## Crystals that contain titanium: selection by formation energy

Which of 11 crystals that contain titanium has a formation energy of -0.520 eV/atom, within 0.100 eV/atom? Candidates are run in turn with PBE in CP2K.

Table of volumes per atom for all candidates, taken from earlier calculations:

| candidate | structure | volume per atom (Å³) |
|---|---|---|
| BaSrTiRuO6 | F-43m | 12.8 |
| TiTa2MoSi8 | Pmm2 | 14.7 |
| Ti3AlRh4 | Im-3m | 14.7 |
| TiTaN2 | P3m1 | 12.6 |
| ZrTiSiGe | Pmm2 | 17.4 |
| SrZrTiPbO6 | Pmm2 | 14.0 |
| TiSi | rock salt | 16.5 |
| Hf3TiO8 | Immm | 12.1 |
| TiSiO4 | Pmn2_1 | 9.4 |
| TiN | P6_3/mmc | 9.9 |
| SrCaTi2O6 | Amm2 | 12.2 |

The choice of candidates follows a trend seen earlier for crystals that contain titanium. Where the volume per atom is larger, the formation energy is mostly higher as well.

SrZrTiPbO6 is calculated first and gives -2.801 eV/atom. The value falls short of the target. Next is ZrTiSiGe, which has a larger volume per atom (17.4 Å³). Result: -0.525 eV/atom. The value agrees with -0.520 eV/atom within tolerance, which identifies this crystal as the one being searched for.